Target: a density of 2.439 g/cm³ for C4S3Cl4 (P-1), to within 0.020 g/cm³. Variable: pressure. Calculations: rVV10, the unnamed code. Calculations are available only at 0, 1.5, 3 and 4.5 GPa.

At 1.5 GPa, the calculation yields 2.303 g/cm³. It is known that pressure raises the density. As the value so far is too low, the search continued with 4.5 GPa. The result was 2.525 g/cm³. The straight line through the previous two results meets the target at roughly 3.3 GPa, so the next run is at 3 GPa, the closest setting available. It gives 2.426 g/cm³. This meets the target within the tolerance. No further runs were made.

The following table lists all runs, ordered by time of execution.

```
pressure (GPa)  density (g/cm³)
1.5                       2.303
4.5                       2.525
3                         2.426
```